### Finding the biaxial strain in the (001) plane that gives MnZnCdS3 (Imm2) a chosen band gap

Our goal: tune the biaxial strain in the (001) plane until the band gap of MnZnCdS3 (Imm2) comes to 1.320 eV, to within 0.009 eV. Each run is a PBEsol calculation done in GPAW. The settings we can run are -1.5, -0.75, 0, +0.75 and +1.5 %, and those are the only ones available to us.

First we try 0 %. The result is 1.399 eV. The value is above the target, and one point doesn't show us the direction. A second run at -0.75 % gives 1.442 eV.

A straight line through the two most recent points crosses the target at about +1.38 %. Running at the nearest setting, +1.5 %, gives 1.315 eV. That is within the tolerance, and the search stops after three runs.

To keep track, this is the full list of runs, in the order they were done.

```
strain (%)  band gap (eV)
0                   1.399
-0.75               1.442
1.5                 1.315
```